We want the in-plane stress of AlRu (CsCl type) to equal 4.4 GPa, within 0.6 GPa. The setting we vary is the biaxial strain in the (110) plane. Each run is an r2SCAN calculation in the unnamed code. Keep in mind that only a few settings are available. They are -1.6, -0.8, +0.8 and +1.6 %.

First we try +0.8 %. We obtain 3.3 GPa. The current value is too low. Here the physics helps, since more stretching needs more tensile stress. The next setting is therefore +1.6 %. It gives 6.4 GPa. The settings +0.8 % and +1.6 % are neighbours. The target of 4.4 GPa lies between their results. Neither result is within the tolerance, though. The closer one is +0.8 %, with 3.3 GPa. A straight line between the two results reaches the target at about +1.08 %.